## SiGe3 (C2/m): setting the mean nearest-neighbour distance by biaxial strain in the (001) plane

The task for SiGe3 (C2/m) is to find the biaxial strain in the (001) plane that brings its mean nearest-neighbour distance to 2.4150 Å, within 0.0010 Å, using PET-MAD-S 1.6 calculations in UPET. Of all possible settings, only -3, -2, -1 and 0 % can be used in a run.

First run at −3 %: 2.3868 Å. Current result is too low, and stretching a crystal usually moves its atoms apart. That points to −1 %, which comes out at 2.4060 Å.

Drawing a straight line through the two latest results puts the target at about −0.1 %, so 0 % is used as the nearest available setting. Result: 2.4148 Å. 0 % gives 2.4148 Å, which meets the target of 2.4150 Å. That ends the search, after three runs.